Selecting among crystals that contain molybdenum by quasiparticle mass enhancement

Which of 14 crystals that contain molybdenum has a quasiparticle mass enhancement of 2.05, within 0.01? To answer this, the quasiparticle mass enhancement is calculated for one candidate at a time with PBEsol+DMFT in w2dynamics 1.1.5 on the bands of Quantum ESPRESSO 7.5. All crystal structures were relaxed beforehand with r2SCAN. The calculations assume a paramagnet at 600 K.

Previous calculations give the maximum instantaneous d-shell moment for each of the candidates. These values are set out in the table that follows.

<table>
<tr><th>candidate</th><th>structure</th><th>max. instantaneous moment of a d shell (μB)</th></tr>
<tr><td>Sr2MoO4</td><td>I4/mmm</td><td>1.854</td></tr>
<tr><td>PtMo</td><td>Pmma</td><td>1.758</td></tr>
<tr><td>HfMoSi</td><td>Fmmm</td><td>1.777</td></tr>
<tr><td>MoP2</td><td>Cmc2_1</td><td>1.706</td></tr>
<tr><td>TiMoN</td><td>Imma</td><td>1.734</td></tr>
<tr><td>WMoSiGe3</td><td>Amm2</td><td>1.695</td></tr>
<tr><td>MoGeO2</td><td>R-3m</td><td>1.634</td></tr>
<tr><td>Nb3Al2Mo3</td><td>R32</td><td>1.769</td></tr>
<tr><td>NbAl6Mo</td><td>P4/mmm</td><td>1.755</td></tr>
<tr><td>TaWMoP3</td><td>R3</td><td>1.733</td></tr>
<tr><td>V3Mo</td><td>Cmcm</td><td>1.930</td></tr>
<tr><td>W3MoN4</td><td>P-6m2</td><td>1.712</td></tr>
<tr><td>Mo3AsP2</td><td>P-62c</td><td>1.729</td></tr>
<tr><td>MoP</td><td>WC type</td><td>1.716</td></tr>
</table>

Previous work on crystals that contain molybdenum shows that a larger maximum instantaneous d-shell moment usually goes with a larger quasiparticle mass enhancement. Within crystals that contain molybdenum, this serves as a guide when choosing which candidate to calculate. For PtMo, the first candidate, the quasiparticle mass enhancement comes out at 1.09. Too low, so the search moves to a larger maximum instantaneous d-shell moment. Sr2MoO4, at 1.854 μB, yields 2.05. The crystal sought has therefore been found, after two runs.